Searching crystals of space group P3m1 for a target minimum direct gap

Which of 15 crystals of space group P3m1 reaches a minimum direct gap of 0.5 eV, within 0.1 eV? We answer this with LDA in GPAW 26.7.0, calculating one candidate at a time. A prior relaxation with PBEsol provides the crystal structures for these calculations.

The following table gives the known mean atomic mass for all candidates.

| candidate | mean atomic mass (u) |
|---|---|
| GaAlAs2 | 61.64 |
| Be3CdSeS3 | 39.32 |
| Si4SnC5 | 29.11 |
| ZnPbSeS | 95.90 |
| Al2InN3 | 35.13 |
| Y2ScAl3N6 | 32.31 |
| GaIn2P3 | 65.38 |
| Zn6SeS5 | 52.63 |
| YAl3Ga2N6 | 32.78 |
| Zn2TeSe | 84.33 |
| GaAlP2 | 39.66 |
| Al3Sb2As | 66.56 |
| Be3Cd3SeS5 | 50.29 |
| GaAlSb2 | 85.06 |
| Mg4Se3S | 45.77 |

For crystals of space group P3m1, earlier results link a higher mean atomic mass to a smaller minimum direct gap in most cases, and the choice of the next candidate follows this trend.

The first candidate is Al3Sb2As, with a minimum direct gap of 0.3 eV. That is too low, so the next candidate has a lower mean atomic mass: GaAlAs2, at 61.64 u. It gives 0.7 eV. A linear estimate from the last two results places the target near a mean atomic mass of 64.10 u. The closest remaining candidate is GaIn2P3, at 65.38 u, which yields 0.4 eV. This crystal reaches the target of 0.5 eV within the tolerance, and the search stops.